Target: a Young's modulus of 142.84 GPa, within 5.00 GPa, among 15 crystals that contain magnesium. Each candidate is calculated in turn with PET-MAD-S 1.6 in UPET. Values of mean nearest-neighbour distance from earlier calculations are given for each candidate in the table below.

| candidate | mean nearest-neighbour distance (Å) |
|---|---|
| Mg2AlAgS4 (Aem2) | 2.3335 |
| Mg3SbAs (P2/c) | 2.7081 |
| La4Mg3InAg8 (Pm-3m) | 3.1192 |
| Mg2PI (P3m1) | 2.6462 |
| Mg3SeS2 (I-4m2) | 2.4790 |
| Mg2Zn4Se3S3 (P3m1) | 2.4076 |
| MgZnCdHgS4 (P3) | 2.4367 |
| MgZn3Cd2Hg2Se8 (Cm) | 2.5196 |
| MgSn3C4N8 (R-3m) | 1.5276 |
| MgCdPb2O6 (R3) | 2.1321 |
| NaMgF3 (Pnma) | 2.0369 |
| MgZnGeSb2 (P-6m2) | 2.6487 |
| MgGeN2 (P3m1) | 1.8724 |
| Na2Mg2SbAs (Pccm) | 2.8626 |
| Mg3Al2S6 (Pnnm) | 2.3074 |

Among crystals that contain magnesium, a larger mean nearest-neighbour distance has mostly gone with a lower Young's modulus in earlier results. The choice is guided by this. For Mg2Zn4Se3S3, taken first, the Young's modulus is 67.52 GPa. Since the last value falls short of the target, a candidate with a smaller mean nearest-neighbour distance is chosen. MgGeN2 (1.8724 Å) gives 208.56 GPa. A linear estimate from the last two results places the target near a mean nearest-neighbour distance of 2.1218 Å. The closest remaining candidate, MgCdPb2O6 at 2.1321 Å, gives 141.77 GPa. This crystal is the one sought, and the search ends.